Task: find which of 12 crystals that contain germanium has a density of 3.121 g/cm³, within 0.300 g/cm³. The density is calculated for one candidate at a time with PBEsol in the unnamed code. Candidates and their known mean atomic mass:

| candidate | mean atomic mass (u) |
|---|---|
| ZnCu2GeSe4 (I-4) | 72.62 |
| PdPtGe (Pm) | 124.71 |
| Ga2Ge (I4/mcm) | 70.69 |
| MnCoGe (P6_3/mmc) | 62.17 |
| Ba2ZrGeO6 (Fm-3m) | 53.45 |
| NiIrGe (P4/nmm) | 107.85 |
| Hf2SiGeO8 (Cmmm) | 48.81 |
| Sr2MnGeO6 (P-3m1) | 39.88 |
| GeSnO2 (P4mm) | 55.83 |
| Hf2GeSnO8 (Immm) | 56.36 |
| Ge2SnPb2C (I-4m2) | 115.06 |
| Si3GeP4SeO (P1) | 37.58 |

For crystals that contain germanium, the density is mostly higher where the mean atomic mass is higher, according to earlier results. The next candidate is chosen on this basis.

The first candidate is NiIrGe, with a density of 13.744 g/cm³.

Since the value is too high, the next candidate is Si3GeP4SeO, whose mean atomic mass is lower (37.58 u). Result: 3.173 g/cm³.

This is the crystal being looked for. The search ends after two runs.